The task is to find the share of Sb replaced by Nb at which the lattice parameter c of Sb2O5 (Cmcm) reaches 9.879 Å, within 0.040 Å. SevenNet-0 calculations in SevenNet 0.13.0 provide the answer. The setup permits calculations at 0, 25, 50 and 75 % and at no other settings.

A first calculation at 50 % returns 10.174 Å. Too high. Since one point does not fix the direction, a second run at 0 % follows and yields 9.796 Å. The results at 0 % and 50 % fall on either side of the target, so we run 25 % in between and obtain 9.971 Å. No setting meets the tolerance. The target of 9.879 Å lies between the results for the neighbouring settings 0 % and 25 %, but neither result comes close enough. The nearer one is 0 %, with 9.796 Å, and a straight line between the two results reaches the target at about 12 %.